### Search over biaxial strain in the (11-20) plane for the strain normal to the plane of LiF (wurtzite)

Calculations with CHGNet 0.3.0 in the chgnet package were used to find the biaxial strain in the (11-20) plane at which the strain normal to the plane of LiF (wurtzite) came to −1.6 %, to within 0.2 %. Runs were available for -2, -1, +1 and +2 %, and only for these.

The first run, at +2 %, gave −2.0 %.

The result up to this point was too low, and a crystal that is stretched in a plane usually gets thinner across it. The search accordingly moved to +1 %, where the value was −1.1 %. For the target of −1.6 %, the search stopped at the neighbouring settings +1 % and +2 %, whose results lay on opposite sides of it and outside the tolerance. Of these, +2 % came closer, with −2.0 %. A straight-line estimate between the two gave about +1.6 %.